I wanted to find out which of 11 crystals of space group Fmmm had a volume per atom of 93.64 Å³, within 3.00 Å³. The candidates were calculated one at a time with PBE in VASP.

Before the search began, the mean atomic mass of each candidate was known. It is given below.

| candidate | mean atomic mass (u) |
|---|---|
| MgSi3N2 | 22.8 |
| As | 74.9 |
| BaMg2B2 | 41.5 |
| HfSi2N2 | 52.5 |
| Si2O | 24.1 |
| Br | 79.9 |
| KCd2P2 | 65.2 |
| Cs | 132.9 |
| Rb | 85.5 |
| AlH | 14.0 |
| Al2Cu | 39.2 |

Earlier results showed a trend for crystals of space group Fmmm: those with a higher mean atomic mass mostly had a larger volume per atom. This guided which candidate was tried.

The search began with AlH. Its volume per atom came out as 13.94 Å³. Because the result was too low, the search turned to a higher mean atomic mass. Br, with a mean atomic mass of 79.9 u, gave 45.73 Å³. This was too low, so a crystal with a higher mean atomic mass was chosen next: Cs, whose mean atomic mass was 132.9 u. It gave 117.47 Å³. This was too high, so a crystal with a lower mean atomic mass was chosen next: Rb, whose mean atomic mass was 85.5 u. It gave 93.71 Å³. This crystal was therefore the one sought, found after four runs.